### Searching among crystals that contain niobium for a chosen density

The aim is to find which of 13 crystals that contain niobium has a density of 16.005 g/cm³, within 0.200 g/cm³. The density is calculated with vdW-DF-cx in SIESTA, one candidate at a time.

For all candidates, the mean atomic mass is known in advance, as shown below.

| candidate | mean atomic mass (u) |
|---|---|
| TaNbSe5 (Cmcm) | 95.5 |
| LiNbCl6 (R-3) | 39.1 |
| Hf2TaNbSi4 (Pmmm) | 92.9 |
| NbWMo2S8 (P-6m2) | 60.4 |
| NbS2 (P6_3/mmc) | 52.3 |
| Nb2O5 (I4/mmm) | 38.0 |
| CsNbO3 (cubic perovskite) | 54.8 |
| TaNbP2 (P4/mmm) | 84.0 |
| TaNbW2 (Pmmm) | 160.4 |
| LiNbO3 (R3c) | 29.6 |
| La2ScNb (Pmm2) | 103.9 |
| LiNbO3 (R-3c) | 29.6 |
| Nb2Al3Ni (P6_3/mmc) | 54.2 |

Earlier results for crystals that contain niobium show that those with a higher mean atomic mass mostly have a higher density. This trend guides the choice of the next candidate. The first calculation, for NbWMo2S8, yields a density of 5.601 g/cm³. The result lies below the target, so the next choice is TaNbW2, with a higher mean atomic mass of 160.4 u. This gives 16.025 g/cm³. That value is close enough to the target of 16.005 g/cm³, so this crystal is the one sought.